Among 9 crystals of four elements, we search for one whose transverse speed of sound equals 1.804 km/s to within 0.100 km/s. Each candidate is calculated in turn with PET-OMAD-S in UPET. Each candidate's mean atomic mass, known beforehand, appears in the table below.

<table>
<tr><th>candidate</th><th>structure</th><th>mean atomic mass (u)</th></tr>
<tr><td>HfTi2WSi4</td><td>Pm</td><td>71.3</td></tr>
<tr><td>MgCd6Te6Se</td><td>Cm</td><td>110.2</td></tr>
<tr><td>Cu3Au4PdSn4</td><td>C2/m</td><td>130.0</td></tr>
<tr><td>Ti2NbW3N6</td><td>P3m1</td><td>68.7</td></tr>
<tr><td>Ga6Sb2AsP3</td><td>P3m1</td><td>69.1</td></tr>
<tr><td>Al3GaTe2S4</td><td>Cm</td><td>53.4</td></tr>
<tr><td>TaVWN3</td><td>Amm2</td><td>76.3</td></tr>
<tr><td>Na2LiCo3O6</td><td>C2/m</td><td>27.1</td></tr>
<tr><td>Ti2TaNbN4</td><td>R3m</td><td>53.2</td></tr>
</table>

For crystals of four elements, earlier results indicate that the transverse speed of sound is mostly lower where the mean atomic mass is higher. This relation helps in choosing which candidate to try.

1. The first candidate is TaVWN3, and its transverse speed of sound comes out as 3.842 km/s.
2. As the value is too high, the next candidate should have a higher mean atomic mass. For Cu3Au4PdSn4, with 130.0 u, the calculation gives 1.503 km/s.
3. That falls short of the target, which points to a lower mean atomic mass. The next candidate is MgCd6Te6Se (110.2 u), and it yields 1.538 km/s.

The search can be summarised briefly. Its guiding rule and the values found so far indicate a mean atomic mass between 76.3 u and 110.2 u for the wanted crystal. No candidate left to try has a value in that window, and so the search concludes without a result. Across the three runs, the value nearest the mark was 1.538 km/s, obtained for MgCd6Te6Se.